Target: a transverse speed of sound of 5.9 km/s, within 0.2 km/s. Candidates: 10 crystals of space group P6_3/mmc. Method: r2SCAN in VASP 6.6.1, one candidate per run. For each candidate, the mean atomic mass is known in advance. The table lists it.

| candidate | mean atomic mass (u) |
|---|---|
| Si | 28 |
| KHgSb | 120 |
| CsHgSb | 152 |
| La | 139 |
| Al | 27 |
| C | 12 |
| AlN | 20 |
| BaAuBi | 181 |
| GaN | 42 |
| BaAgBi | 151 |

Among crystals of space group P6_3/mmc, a higher mean atomic mass has mostly gone with a lower transverse speed of sound in earlier results. The search uses this as a guide.

For Al, the first candidate, the transverse speed of sound is 3.8 km/s. Below target, so the next candidate is C, with a lower mean atomic mass of 12 u. It gives 12.5 km/s. Fitting a straight line to the last two points places the target near a mean atomic mass of 23 u. AlN, with 20 u, is nearest among those left and yields 6.2 km/s. The search ended without a match. From the results so far and the search rule, the wanted crystal should have a mean atomic mass between 20 u and 27 u. No untried candidate lies in that range. Closest result: AlN, with 6.2 km/s.